# Tuning the minimum direct gap of MgS (rock salt) by shear strain between [110] and [001]

Problem: for MgS (rock salt), which shear strain between [110] and [001] brings the minimum direct gap to 4.791 eV within 0.010 eV? Each trial is an HSE06@PBE calculation in GPAW. Before these calculations, the crystal structures were relaxed with PBEsol. Runs are possible only at 0, +1.5, +3 and +4.5 %.

Start at 0 %: the result is 4.953 eV. Result of the first run: too high, at the end of the range. Hence the search continues on the one remaining side, with +1.5 %, which gives 4.878 eV. By a straight line through the last two runs, the target lies at about +3.2 %. Running +3 %, the closest available, yields 4.796 eV. Answer: +3 %, which gives 4.796 eV. Three runs were needed in all.

The runs are listed below in the order in which they were made.

```
strain (%)  minimum direct gap (eV)
0                             4.953
1.5                           4.878
3                             4.796
```